A lattice parameter a of 3.6231 Å, within 0.0050 Å, was sought for LiScS2 (R-3m) by varying the pressure. All runs were performed with PBEsol in GPAW 26.7.0. Only the values 0, 2, 4 and 8 GPa can be sampled in the calculations.

The first run, at 0 GPa, gave 3.6501 Å. Because pressure usually shortens the lattice parameters, a value that is too high indicates on which side the next setting should lie. Accordingly, 2 GPa was tried, with a result of 3.6199 Å.

The value agrees with the target of 3.6231 Å within the tolerance, and the search was therefore stopped after two runs. By interpolation between the runs, a value of exactly 3.6231 Å would be reached at about 1.79 GPa.